## Selection of a crystal from crystals of two elements for a set density

The question addressed was which of 10 crystals of two elements would have a density of 8.5 g/cm³ with a tolerance of 0.4 g/cm³. Calculations with PBE in VASP 6.6.1 were performed on one candidate at a time. The following table gives the mean atomic mass of each candidate, which was known before the search began.

```
candidate           mean atomic mass (u)
Ir2C3 (R-3c)                        84.1
Si4Ge (R-3m)                        37.0
SiB6 (Cmmm)                         13.3
Al4Pt (Pm-3m)                       60.6
EuTe2 (fluorite)                   135.7
GaAs3 (P4/mmm)                      73.6
WC (P6_3mc)                         97.9
AlRu (zinc blende)                  64.0
Fe4Si (P-6m2)                       50.3
NaCl (C2/c)                         29.2
```

Among crystals of two elements, a higher mean atomic mass had been found mostly to go with a higher density in earlier results. The search made use of this trend. The first candidate was NaCl, whose density came out as 2.1 g/cm³. Being too low, the result led to the choice of Ir2C3, a crystal with a higher mean atomic mass of 84.1 u, which yielded 12.5 g/cm³. By a linear estimate from the two latest results, the target corresponds to a mean atomic mass of about 63.0 u. The closest remaining candidate, AlRu at 64.0 u, yielded 5.0 g/cm³. A linear estimate based on the last two results gave a mean atomic mass of about 73.4 u. The candidate GaAs3, with 73.6 u, was closest and resulted in 6.2 g/cm³. The search, which comprised four runs in total, did not produce the wanted crystal. Its guiding rule and the results obtained up to that point required a mean atomic mass from 73.6 u to 84.1 u, and no remaining candidate met this condition. The nearest result, 6.2 g/cm³, belonged to GaAs3.